Using LDA in CP2K, we look for the biaxial strain in the (001) plane that brings the density of Si3Ge5 (Cm) to 4.417 g/cm³, within 0.005 g/cm³. The answer has to come from a fixed set of settings, because runs are possible only at 0, +0.5, +1 and +1.5 %.

Our first setting is +1 %. It gives 4.387 g/cm³. The value so far is too low. Since stretching a crystal usually lowers its density, we move to +0.5 %, which gives 4.418 g/cm³. With this value inside the tolerance, the search is complete after two runs.